# Matching the film height of ZnCdCl4 (single layer) to a target through the biaxial strain in its plane

Using CP2K 2026.2 and LDA, we sought the biaxial strain in its plane at which the film height of ZnCdCl4 (single layer) comes to 2.79 Å, with a tolerance of 0.01 Å. We can run at 0, +1.2, +2.4 and +3.6 % and at no other setting.

Starting at 0 %, we obtain 2.84 Å. With the first run at an extreme setting and its value too high, the search can only continue to one side. +2.4 % gives 2.74 Å.

A straight line through the last two runs reaches the target near +1.2 %. The nearest available setting, +1.2 %, gives 2.79 Å. With 2.79 Å at +1.2 %, the target of 2.79 Å is met after three runs.